### Screening crystals of space group P6_3/mmc for a target value of the transverse speed of sound

Using r2SCAN in GPAW 26.7.0, the transverse speed of sound is calculated for one candidate after another, in order to find which of 8 crystals of space group P6_3/mmc reaches 3.98 km/s within 0.10 km/s. Earlier calculations give the following values of mean nearest-neighbour distance for the candidates.

```
candidate  mean nearest-neighbour distance (Å)
Si                                       2.355
MoB2                                     1.946
KLiS                                     2.716
CsLiS                                    2.853
NaCuAs                                   2.607
NaLiS                                    2.580
Li2S                                     2.302
RbLiS                                    2.782
```

Among crystals of space group P6_3/mmc, the transverse speed of sound has in earlier results mostly fallen as the mean nearest-neighbour distance rises, and the search is guided accordingly.

The first candidate is NaCuAs, whose transverse speed of sound comes out as 2.21 km/s.

To raise the result, the search moves to a smaller mean nearest-neighbour distance: Li2S, with 2.302 Å, gives 3.93 km/s.

This lies within the tolerance, and the crystal is accordingly the one sought.